This section searches 11 crystals that contain indium for a band gap of 1.9 eV within 0.1 eV, calculating one candidate after another with G0W0@PBE in VASP 6.6.1. The atomic positions and cell shapes come from an earlier relaxation with PBEsol. Known mean atomic mass of the candidates:

\begin{tabular}{lr}
\hline
candidate & mean atomic mass (u) \\
\hline
AlGaIn2P4 (P-42m) & 56.28 \\
LiInSe2 (R-3m) & 69.93 \\
GaInP2 (R3m) & 61.62 \\
ScInN2 (Pmm2) & 46.95 \\
Al3Ga2InN6 (P3m1) & 34.94 \\
InTlS2 (R-3m) & 95.83 \\
AlGaIn2O6 (P-6m2) & 42.23 \\
Sc3InN4 (Cmmm) & 38.21 \\
Al3InAs4 (P-43m) & 61.93 \\
Al2GaInN4 (I-4) & 36.82 \\
Al2InN3 (Immm) & 35.13 \\
\hline
\end{tabular}

Earlier results for crystals that contain indium show that those with a higher mean atomic mass mostly have a smaller band gap. This guides the choice of the next candidate.

1. Starting with InTlS2, the calculated band gap is 1.0 eV.
2. Since the value lies below the target, LiInSe2 is chosen for its lower mean atomic mass of 69.93 u. It yields 1.6 eV.
3. From a straight line through the two latest results, the mean atomic mass sought is about 56.98 u, so AlGaIn2P4, whose mean atomic mass of 56.28 u is nearest among those remaining, is calculated next. It gives 1.9 eV.

This is the crystal sought. The search is complete after three runs.